### Which biaxial strain in the (111) plane gives Zn3BeTe4 (P-43m) the minimum direct gap we want

Take Zn3BeTe4 (P-43m). Which biaxial strain in the (111) plane gives it a minimum direct gap of 1.67 eV, to within 0.01 eV? We'll find out by running PBEsol in the unnamed code. We can't pick any setting we like. We can run at -0.75, 0, +0.75 and +1.5 %, and only there.

The first run is at 0 %, and it gives 1.78 eV. The value is too high. To see which way it moves, we need a second run. At -0.75 % it's 1.80 eV.

Wrong way. Other side, then: +1.5 %. There we get 1.56 eV. Draw a straight line through the last two runs. It hits the target at about +0.47 %. The nearest setting we can use is +0.75 %. There we get 1.67 eV. That is close enough to 1.67 eV. The search is done after four runs.